# Reaching a chosen volume per atom in PtAs2 (Pa-3) by adjusting share of Pt replaced by Ni

For PtAs2 (Pa-3), we search for the share of Pt replaced by Ni that yields a volume per atom of 18.571 Å³, allowing a deviation of 0.100 Å³. Each trial is a calculation with SevenNet-l3i5 in SevenNet. In answering it, we can draw only on calculations at 0, 25, 50, 75 and 100 %, the settings at which runs are possible.

The search opens with a run at 100 %, and the result is 16.155 Å³. With the first setting at the end of the range giving a value that is too low, there is only one direction left in which to look. The search therefore continues with 50 %, which yields 17.430 Å³.

Drawing a straight line through the two latest results, we expect the target near 5 %. We therefore run at 0 %, the closest setting available, and obtain 18.590 Å³. This lies within the tolerance of the target, so the search ends here.